### Locating a crystal of required density among crystals of the CsCl type

Problem: from 10 crystals of the CsCl type, find a crystal with a density of 8.561 g/cm³ (tolerance 0.200 g/cm³). The density is computed with PBE+rVV10L in VASP for one candidate at a time.

The search is guided by the mean atomic mass, which is known for all candidates:

```
candidate,mean atomic mass (u)
ScAg,76.41
ScCd,78.68
NbMo,94.43
ScRu,73.01
AlNi,42.84
ZrV,71.08
ScPt,120.02
LaHg,169.75
NbRu,96.99
TaRu,141.01
```

The choice is guided by a trend seen in earlier results for crystals of the CsCl type: where the mean atomic mass is higher, the density is mostly higher. The search begins with ScPt, and the result is 11.172 g/cm³. The value is too high. Moving to a lower mean atomic mass, we calculate ScCd, whose mean atomic mass is 78.68 u, and obtain 5.977 g/cm³. A straight line through the last two results puts the target at a mean atomic mass of about 99.24 u. Of the remaining candidates, NbRu comes nearest (96.99 u) and gives 10.104 g/cm³. From a linear estimate, the target corresponds to a mean atomic mass of roughly 90.14 u. We therefore calculate NbMo, whose mean atomic mass of 94.43 u is nearest to this, and obtain 9.404 g/cm³. In all, four runs were made, with 8.561 g/cm³ as the aim. The results and the guiding rule narrow the mean atomic mass of the wanted crystal to the range from 78.68 u to 94.43 u. No candidate still untried lies in this range, so the search closes without a match. The best result was NbMo's, at 9.404 g/cm³.